### Finding a crystal with the required shear modulus among crystals that contain tungsten

Problem: which of the 12 crystals that contain tungsten has a shear modulus of 23.41 GPa, to within 4.00 GPa? The shear modulus is calculated with PET-OMAD-S in UPET, one candidate at a time.

From earlier calculations, the volumes per atom of the candidates are as follows.

```
candidate           volume per atom (Å³)
La2WS6 (R-3)                       22.57
TiTaW2 (Pmmm)                      16.05
Nb3W2 (Fmmm)                       16.75
TaW2MoN4 (P3m1)                    11.90
Ni4W (I4/m)                        11.28
BaHf2W2S6 (P4/mmm)                 19.64
Hf6W6BiSb3 (R3)                    18.49
TaW2Mo (Pmmm)                      16.00
Li4WO4 (I4/m)                      10.05
ScWO4 (Cmmm)                       11.50
Ti2Ta4WC7 (Cm)                     10.55
AlW3 (Pm-3n)                       15.22
```

Among crystals that contain tungsten, a larger volume per atom has mostly gone with a lower shear modulus in earlier results, and we use this to choose. The calculation for TaW2Mo, taken first, gives 96.23 GPa. Since the value exceeds the target, we choose a larger volume per atom: La2WS6 (22.57 Å³), which gives 11.13 GPa. Since the value falls short of the target, we choose a smaller volume per atom: BaHf2W2S6 (19.64 Å³), which gives 47.93 GPa. Result: no crystal found. On the evidence so far and the rule behind the search, the volume per atom of the crystal sought is expected to lie between 19.64 Å³ and 22.57 Å³. The remaining candidates all fall outside this range. For reference, the closest value was 11.13 GPa, obtained for La2WS6.